At what pressure does the density of GaInSbP (P3m1) reach 5.342 g/cm³, to within 0.020 g/cm³? This is answered with a series of PBEsol calculations in VASP 6.6.1. The workflow supports runs at the following settings only: 0, 1.5, 3 and 6 GPa.

At 0 GPa, the initial run yields 5.206 g/cm³.

Because pressure raises the density and the current value is too low, the workflow selects 1.5 GPa as the next setting. It returns 5.335 g/cm³.

As this falls within the tolerance, the search is complete after two runs.